This search asks which strain along [111] under uniaxial stress gives AlRh (CsCl type) a mean nearest-neighbour distance of 2.536 Å, to within 0.002 Å. Each step is a PBEsol calculation in VASP 6.6.1. We can compute the crystal only at -1.5, -1, -0.5 and 0 %.

We start at -1 % and obtain 2.548 Å.

So far the result is too high, and physics points the way: stretching a crystal usually moves its atoms apart. The search therefore tries -1.5 % and obtains 2.535 Å.

That meets the target of 2.536 Å within the tolerance, so no further runs are needed.